**Finding the number of layers at which MoS2 (R3m) reaches a target band gap**

The band gap of MoS2 (R3m) depends on the number of layers. Using non-SCC DFTB+LJ in DFTB+, we search for the setting that brings it to 1.950 eV, within 0.010 eV. The crystal structures had been relaxed with PBE+D3(BJ) before these calculations. Only the settings 1, 2, 3 and 4 layers can be used in the calculations.

At 4 layers, the calculation yields 1.853 eV. An extreme setting was tried first. Its result falls short of the target, which leaves settings on one side only. Next: 2 layers, with 1.954 eV. The result falls within the tolerance, and the search stops after two runs.